We next determine the pressure that gives CdSiSbN (P3m1) a density of 5.572 g/cm³, within 0.006 g/cm³, through a series of PBE+D3(BJ) calculations in Quantum ESPRESSO 7.5. Runs are available at 0, 0.5, 1 and 1.5 GPa and at no other settings.

Our first calculation was done at 0 GPa. It yields 5.499 g/cm³. The value so far is too low. Since pressure raises the density, the next run moved to 1 GPa, which gave 5.576 g/cm³. This is close enough to 5.572 g/cm³ to satisfy the tolerance, and the search stops at this point.